Crystals of four elements: finding a crystal by its minimum direct gap

Which of these 10 crystals of four elements reaches a minimum direct gap of 1.33 eV? A miss of up to 0.06 eV is allowed. We compute the minimum direct gap of one candidate after another, using TASK in VASP. Before these calculations, each crystal structure had been relaxed with HSE06.

The table below gives the known mean atomic mass of each candidate.

```json
[
  {"candidate": "ZnAlAsSe (R3m)", "mean atomic mass (u)": 61.56},
  {"candidate": "ZnAg2SnS4 (I-4)", "mean atomic mass (u)": 66.01},
  {"candidate": "GaInAsP (Pmm2)", "mean atomic mass (u)": 72.61},
  {"candidate": "Ga2Ag2TeSe3 (C2)", "mean atomic mass (u)": 89.96},
  {"candidate": "MgAl4As4Se (R3m)", "mean atomic mass (u)": 51.09},
  {"candidate": "Cd4HgTe4Se (Imm2)", "mean atomic mass (u)": 123.96},
  {"candidate": "Al4HgAs4Se (R3m)", "mean atomic mass (u)": 68.72},
  {"candidate": "SrZnAsF (P4/nmm)", "mean atomic mass (u)": 61.73},
  {"candidate": "SrNbNO2 (P4mm)", "mean atomic mass (u)": 45.31},
  {"candidate": "Al4GaAsP4 (Cm)", "mean atomic mass (u)": 37.65}
]
```

Earlier work on crystals of four elements helps here. In those crystals, the minimum direct gap mostly falls as the mean atomic mass rises. So we pick candidates accordingly. The first candidate is Al4HgAs4Se. Its minimum direct gap comes out at 2.17 eV. That is too high. So we pick a crystal with a higher mean atomic mass: GaInAsP, whose mean atomic mass is 72.61 u. It gives 1.35 eV. This is the crystal we were looking for.